The volume per atom of AgAuTe (Cmcm) is to be brought to 24.30 Å³, with a tolerance of 0.04 Å³, by varying the strain along [001] under uniaxial stress. All values are obtained from PBEsol calculations in VASP 6.6.1. The settings at which a calculation may be performed are restricted to -4.5, -3, -1.5 and 0 %.

At 0 %, the calculation yields 24.55 Å³. The next setting is fixed by the observation that stretching a crystal usually gives it more volume. As the present value is too high, the run is made at -3 %. It gives 24.01 Å³. A straight-line estimate from the last two runs gives approximately -1.4 %. The nearest possible setting, -1.5 %, is taken, and a value of 24.29 Å³ results. The result agrees with the target within the tolerance, so the search is stopped after three runs.